**Selecting one of the films that contain aluminium by its work function**

We search 8 films that contain aluminium for a work function of 3.80 eV, within 0.04 eV. Each candidate is calculated in turn with PBEsol in GPAW.

The table below lists the mean nearest-neighbour distance of each candidate from earlier calculations.

| candidate | crystal structure | film | mean nearest-neighbour distance (Å) |
|---|---|---|---|
| Al3Ni2Pt(010) | Cmmm | 18.5 Å | 2.50 |
| Mg2Al10Cd3(100) | – | 7 Å, Mg at the surface | 2.80 |
| V2Al5(100) | P4/mbm | 4.5 Å | 2.59 |
| Al2WMoSi2(010) | – | 8 Å, Al at the surface | 2.59 |
| AlB2(10-11) | P6/mmm | 6.1 Å | 1.89 |
| TaNb2Al9(001) | Immm | 17.2 Å | 2.70 |
| Mn2ZnAl(110) | P4/mmm | 5.7 Å | 2.56 |
| Al2Pt(111) | antifluorite | 3.4 Å | 2.48 |

The choice is guided by earlier results for films that contain aluminium. In these, the work function is mostly smaller where the mean nearest-neighbour distance is larger. First candidate: Mn2ZnAl(110). Result: 4.39 eV. The result exceeds the target. We move to Mg2Al10Cd3(100), with a larger mean nearest-neighbour distance of 2.80 Å, and get 3.68 eV. A linear estimate from the last two results gives a mean nearest-neighbour distance of about 2.76 Å. The closest remaining candidate is TaNb2Al9(001) (2.70 Å), which gives 4.38 eV. The search ends without a match. Based on the results so far and the search rule, the wanted crystal should have a mean nearest-neighbour distance between 2.70 Å and 2.80 Å. No untried candidate falls in that range. The closest result was for Mg2Al10Cd3(100), at 3.68 eV.